**Finding the strain along [100] under uniaxial stress that gives TaNbW2 (P2/m) a target volume per atom**

We want to find the strain along [100] under uniaxial stress at which TaNbW2 (P2/m) has a volume per atom of 16.36 Å³, give or take 0.01 Å³. The runs use PBEsol in GPAW. The set of settings that can be run is fixed to -3, -2, -1 and 0 %.

To begin, we calculate at 0 %. The result is 16.45 Å³.

The current result is too high. It is known that stretching a crystal usually gives it more volume, so the search continues with -2 %. This gives 16.36 Å³. Since the value is within the tolerance, the workflow stops at this point.